We look for the share of Si replaced by Ge at which Si2As2O (Cmc2_1) has an effective hole mass of 0.34 mₑ. A deviation of up to 0.01 mₑ is accepted. Each run is a PBE+D3 calculation with SIESTA 5.4.2. Runs are only possible at 25, 50, 75 and 100 %.

The first run, at 75 %, gives 0.38 mₑ. The result lies above the target. A second run at 50 % should show the direction. It gives 0.44 mₑ. A straight line through the last two points hits the target near 92 %. Running at 100 %, the closest setting, gives 0.33 mₑ. The result falls within the tolerance. The search is done, with three runs in total.